Manganese-doped crystals: locating a target change in volume per atom

Calculations with CHGNet 0.3.0 in the chgnet package, done one candidate at a time, are used to find which of 8 manganese-doped crystals has a change in volume per atom of -1.5 % within 0.1 %.

From earlier calculations, the distance to the site's neighbours of every candidate is already known:

\begin{tabular}{lrrr}
\hline
candidate & crystal structure & defect & mean distance to neighbours (Å) \\
\hline
Fe5Si3 & P6\_3/mcm & Mn-doped, cell of 32 atoms & 2.375 \\
Ge & P6\_3/mmc & Mn-doped, cell of 48 atoms & 2.444 \\
Al2CoO4 & spinel & Mn-doped, cell of 28 atoms & 2.027 \\
Li3In & Fm-3m & Mn-doped, cell of 32 atoms & 2.888 \\
CuRhO2 & R-3m & Mn-doped, cell of 28 atoms & 2.112 \\
Ir2P & antifluorite & Mn-doped, cell of 24 atoms & 2.375 \\
MgZn3O4 & Cm & Mn-doped, −2.4\% biaxial strain in the (11-20) plane, cell of 32 atoms & 2.050 \\
MgZn4O5 & R3m & Mn-doped, cell of 30 atoms & 2.076 \\
\hline
\end{tabular}

In earlier results for manganese-doped crystals, crystals whose distance to the site's neighbours is larger mostly had a smaller change in volume per atom. The search follows this rule within the family.

1. Mn-doped Al2CoO4 comes first. Its change in volume per atom is 1.0 %.
2. Since the result exceeds the target, Mn-doped Li3In follows, its distance to the site's neighbours being larger at 2.888 Å. The result is -2.2 %.
3. The value is below the target. A candidate with a smaller distance to the site's neighbours, Mn-doped Ge at 2.444 Å, gives -0.7 %.

No match was found. Judging by the results gathered and the rule used to steer the search, the expected distance to the site's neighbours lies between 2.444 Å and 2.888 Å, but none of the candidates not yet tried falls within it. Of the crystals computed, Mn-doped Li3In came closest, at -2.2 %.